Which of 9 crystals of space group Amm2 has a density of states at the Fermi level of 1.12 states/eV per atom, within 0.02 states/eV per atom? The density of states at the Fermi level is calculated with PBE in SIESTA 5.4.2, one candidate at a time.

The mean atomic mass of every candidate is already known and is listed below.

```
candidate    mean atomic mass (u)
Au4SiPbP4                     115
TiNbGe2                        72
Hf3Ti3Al2Au                   103
TiTaGe2                        94
Hf3Ti3Al2Pt                   103
Hf3Ti3Al2Ni                    88
Au4SnPbP4                     124
Au4GePbP4                     119
CaZrSi2                        47
```

Earlier results for crystals of space group Amm2 show that those with a higher mean atomic mass mostly have a lower density of states at the Fermi level. This guides the choice.

We begin with Hf3Ti3Al2Au. Its density of states at the Fermi level comes out as 0.89 states/eV per atom. This is too low, so the next candidate should have a lower mean atomic mass: Hf3Ti3Al2Ni, with 88 u. It gives 1.12 states/eV per atom. This crystal meets the target of 1.12 states/eV per atom within the tolerance, so it is the one we wanted.